The question here is at which share of Na replaced by Ag the density of Na2Se (antifluorite) reaches 4.59 g/cm³, within 0.30 g/cm³, and calculations with PBEsol in SIESTA are used to answer it. It should be kept in mind that the available settings are restricted to 0, 37.5, 62.5 and 100 %, and no calculation can be performed between or beyond them.

At 62.5 %, the starting point, the result is 5.85 g/cm³. The value is above the target, and a single run leaves open which way to go. A further run is therefore made at 37.5 %, with the result 4.53 g/cm³. That is close enough to 4.59 g/cm³, so no further run is needed. An interpolation between the runs places the point of exactly 4.59 g/cm³ at about 38.6 %.